For NiGe (Pnma), we search for the share of Ni replaced by Pd that brings the lattice parameter c to 6.070 Å, accepting any result within 0.020 Å. All runs use MACE-MPA-0 in MACE 0.3.16. Runs are available at 0, 25, 50, 75 and 100 % and at no other settings.

We begin at 0 % and obtain 5.865 Å.

With the starting setting at the edge of what is available and its result below the target, the search can only proceed in one direction. It moves to 50 %, where the calculation returns 6.123 Å.

Between 0 % and 50 % the result crosses the target, so the next run is at 25 %. It gives 6.004 Å.

The search ends without a match. The target of 6.070 Å falls between the results of 25 % and 50 %, which are adjacent among the available settings, yet neither comes within the tolerance. Of the two, 50 % is closer, at 6.123 Å, and linear interpolation puts the target near 39 %.